# Search over pressure for a given maximum atomic spin moment of MnNiPdPt (Pmmm)

Task: set the pressure so that the maximum atomic spin moment of MnNiPdPt (Pmmm) is 3.96 μB, within 0.01 μB. Method: LAK. Program: VASP 6.6.1. The structures used here come from a relaxation with PBE. That step came first. The available settings are 0, 4, 8 and 16 GPa. No other setting can be run.

Run 1 is at 0 GPa. It gives 4.00 μB. The value from the first run is too high. That run used an extreme setting, so only one direction is left. We take 8 GPa next. The result is 3.94 μB. Drawing a straight line through the last two results points to about 5.3 GPa. The next run is at 4 GPa, the nearest possible. It gives 3.96 μB. This is within the tolerance. The search ends.